Matching a set volume per atom: survey of crystals that contain scandium

Which of 16 crystals that contain scandium has a volume per atom of 14.66 Å³, within 0.70 Å³? Candidates are calculated one by one, using r2SCAN+rVV10 in the unnamed code. For guidance, the mean atomic mass of each candidate, already known, is tabulated below.

```json
[
  {"candidate": "Sc3GaO", "structure": "Pm-3m", "mean atomic mass (u)": 44.12},
  {"candidate": "ScHO", "structure": "Fddd", "mean atomic mass (u)": 20.65},
  {"candidate": "Sc3ZnO", "structure": "Pm-3m", "mean atomic mass (u)": 43.25},
  {"candidate": "YSc2AlO6", "structure": "R3", "mean atomic mass (u)": 30.18},
  {"candidate": "Sc2SnTe4", "structure": "R-3m", "mean atomic mass (u)": 102.72},
  {"candidate": "ScGa3GeTe7", "structure": "P3m1", "mean atomic mass (u)": 101.66},
  {"candidate": "Sc2TeS2", "structure": "R3m", "mean atomic mass (u)": 56.33},
  {"candidate": "Sc5AlN6", "structure": "P-6m2", "mean atomic mass (u)": 27.98},
  {"candidate": "ScAg", "structure": "CsCl type", "mean atomic mass (u)": 76.41},
  {"candidate": "ScNbGe2F6", "structure": "Amm2", "mean atomic mass (u)": 39.71},
  {"candidate": "Sc2Ge2Se5", "structure": "P-3m1", "mean atomic mass (u)": 70.00},
  {"candidate": "ScPdSi", "structure": "P-62m", "mean atomic mass (u)": 59.82},
  {"candidate": "ScInSiS", "structure": "P3m1", "mean atomic mass (u)": 54.98},
  {"candidate": "ScZnCu", "structure": "Cmcm", "mean atomic mass (u)": 57.96},
  {"candidate": "Sc2GaInGe4Te10", "structure": "P3m1", "mean atomic mass (u)": 102.28},
  {"candidate": "ScAl3Ga2N6", "structure": "C2/m", "mean atomic mass (u)": 29.12}
]
```

Among crystals that contain scandium, a higher mean atomic mass has generally gone with a larger volume per atom in earlier results, and the search is steered accordingly. We began with Sc2Ge2Se5, which gives 23.33 Å³. Since the value is too high, the search moves to a lower mean atomic mass and takes ScNbGe2F6 (39.71 u), which yields 14.50 Å³. That identifies the crystal sought. The search is complete after two runs.